I ran rev-vdW-DF2 in VASP 6.6.1 to find the biaxial strain in the (0001) plane at which Sn6S (P-31c) reaches a strain normal to the plane of 0.40 %. The tolerance was 0.08 %. Any run would have to use one of -1, -0.5, +0.5 and +1 %.

Starting at +0.5 %, I got -0.43 %. Right now the value is too low. Since a crystal that is stretched in a plane usually gets thinner across it, I moved to -0.5 %. The value there is 0.40 %. That result meets the target within the tolerance. No further runs are needed.